The aim is to find the biaxial strain in its plane at which InBiPBr (single layer) has a mean nearest-neighbour distance of 2.8054 Å, to within 0.0020 Å. Runs are made with PBEsol in GPAW. The calculations are limited to 0, +1, +2 and +4 %, and no other settings are possible.

We start at +4 % and obtain 2.8409 Å.

So far the result is too high. From physics we know that stretching a crystal usually moves its atoms apart. Following that, the next run is at +2 %, which gives 2.8234 Å.

From the last two results, a straight line meets the target at roughly −0.1 %. The run at 0 %, the closest available, gives 2.8046 Å.

That is close enough to the target 2.8054 Å, and the search ends after three runs.